# Search of crystals that contain aluminium for a wanted estimated Vickers hardness

The question was which of 8 crystals that contain aluminium has an estimated Vickers hardness of 16.13 GPa, within 0.40 GPa. The estimated Vickers hardness was calculated with r2SCAN+D3(BJ) in the unnamed plane-wave code, for one candidate at a time.

The table below gives the bulk modulus for each candidate, as obtained in earlier calculations.

```
candidate,bulk modulus (GPa)
Al3In3SbAs3P2 (P31m),69
Al2AsP (R3m),85
Al3Ga2InP6 (P31m),88
AlGa2N3 (Cmc2_1),206
AlGaInN3 (Cc),185
Al3Ga2InAs6 (P31m),74
Al3Ga2InN6 (P31m),197
Al4AsP3 (Cm),89
```

Earlier results for crystals that contain aluminium show that those with a higher bulk modulus mostly have a higher estimated Vickers hardness, and this was used to guide the choice of candidates. The first calculation was done for Al2AsP and gave an estimated Vickers hardness of 7.31 GPa. Too low a result was obtained, and the next candidate, AlGaInN3, was picked for its higher bulk modulus of 185 GPa. Its result is 14.62 GPa. A straight line through the last two results puts the target at a bulk modulus of about 206 GPa. Of the candidates left, AlGa2N3 comes nearest (206 GPa), and it gave 18.16 GPa. A linear estimate from the last two results places the target at a bulk modulus of about 194 GPa. The nearest remaining candidate is Al3Ga2InN6, at 197 GPa, which gave 16.34 GPa. With this value the target of 16.13 GPa is reached within the tolerance, and this crystal was taken as the answer after four runs.